The goal here is to find the biaxial strain in the (110) plane at which PtRh (P4/mmm) has a density of states near the Fermi level of 1.75 states/eV per atom, within 0.01 states/eV per atom. We answer this with PW91, using FLEUR MaX-R8.1. Note the two steps: the structures were relaxed with PBEsol, and the properties were calculated afterwards with a different method. Keep in mind that the settings are fixed in advance. Only -1.6, -0.8, 0, +0.8 and +1.6 % can be used.

A first calculation at -0.8 % yields 1.69 states/eV per atom. The result lies too low. One point alone does not show the trend, so we add a run at +0.8 %, which yields 1.75 states/eV per atom. This meets the tolerance, and the search finishes.